The lattice parameter a of Na4AgBr2Cl3 (Immm) was to be brought to 3.8729 Å, within 0.0100 Å, by choice of the share of Na replaced by Li. The runs used PBEsol in VASP 6.6.1. No runs were possible between or beyond the listed settings, which were 0, 25, 50, 75 and 100 %.

The run at 25 % came first and gave 3.9672 Å. The value was too high. With only one run, the direction was unknown, so a second run followed at 0 %, giving 4.0291 Å. The direction was wrong. The next run was placed on the other side, at 75 %, and gave 3.8022 Å. From the last two runs, a linear estimate pointed to about 52 %. At 50 %, the nearest setting available, the result was 3.8793 Å. This was within the tolerance, and the search ended after four runs.